The target is a volume per atom of 23.89 Å³ for SiSn3Se8 (P-3m1), within 0.03 Å³. The corresponding biaxial strain in the (0001) plane is located by a sequence of PBE+D3(BJ) calculations in GPAW. The set of settings at which runs are possible is limited to -2.25, -1.5, -0.75 and 0 %.

The search begins at -0.75 %, where the value is 24.11 Å³.
The current value is too high. It is known that stretching a crystal usually gives it more volume. The search therefore moves to -1.5 %, which yields 23.90 Å³.
This value meets the target of 23.89 Å³ within the tolerance, and no further run is needed.